### Search over pressure for a target density in Ti3VW2N6 (Amm2)

For Ti3VW2N6 (Amm2), the pressure is adjusted until the density comes to 9.810 g/cm³, within 0.010 g/cm³. The density is calculated with LDA in SIESTA. Runs are available only at 0, 2, 4 and 6 GPa.

The search starts at 0 GPa. The result is 9.727 g/cm³. The last result was too low. The next setting was chosen on the side indicated by a known effect. That effect is that pressure raises the density. With 4 GPa, the value is 9.835 g/cm³.

The target falls between the values at 0 GPa and 4 GPa. A run at 2 GPa gives 9.782 g/cm³. The settings 2 GPa and 4 GPa are neighbours. The target of 9.810 g/cm³ lies between their results. Neither result is within the tolerance. The closer one is 4 GPa, with 9.835 g/cm³. A straight line between the two results reaches the target at about 3.1 GPa.